Here the question is which of 12 crystals of four elements gives a minimum direct gap of 3.974 eV. A deviation of 0.100 eV is allowed. The minimum direct gap is calculated candidate by candidate, using r2SCAN in VASP 6.6.1. We start from known values. Earlier calculations give the mean nearest-neighbour distance of all candidates, listed here.

<table>
<tr><th>candidate</th><th>structure</th><th>mean nearest-neighbour distance (Å)</th></tr>
<tr><td>Zr2HfTiO8</td><td>I-42m</td><td>1.983</td></tr>
<tr><td>ZrZnCu2Se4</td><td>I-42m</td><td>2.447</td></tr>
<tr><td>Zn3Pb3Te5S</td><td>P3m1</td><td>2.748</td></tr>
<tr><td>CaHfMoO6</td><td>P312</td><td>1.990</td></tr>
<tr><td>Rb2Li2Br2O</td><td>I4/mmm</td><td>2.592</td></tr>
<tr><td>Hf2SnPbO6</td><td>Amm2</td><td>2.072</td></tr>
<tr><td>Na2MgSiO4</td><td>C222_1</td><td>1.837</td></tr>
<tr><td>ScTaGe2O6</td><td>Amm2</td><td>1.917</td></tr>
<tr><td>Ca2PH3O6</td><td>P-62m</td><td>1.398</td></tr>
<tr><td>AlGa2InAs4</td><td>Amm2</td><td>2.476</td></tr>
<tr><td>Ca6Sb3Br2Cl</td><td>P31m</td><td>2.962</td></tr>
<tr><td>ZrSn2Pb3O9</td><td>P4/mmm</td><td>2.212</td></tr>
</table>

Among crystals of four elements, a larger mean nearest-neighbour distance mostly goes with a smaller minimum direct gap. Earlier results show this. We use it to pick the next candidate.

First comes ZrSn2Pb3O9. Its result is 3.120 eV.

The value is too low. The next crystal, Na2MgSiO4, has a smaller mean nearest-neighbour distance: 1.837 Å. It gives 4.457 eV.

The last two results define a straight line. That line meets the target at a mean nearest-neighbour distance near 1.972 Å. So Zr2HfTiO8 is next, at 1.983 Å. It yields 4.003 eV.

This is the crystal we were looking for.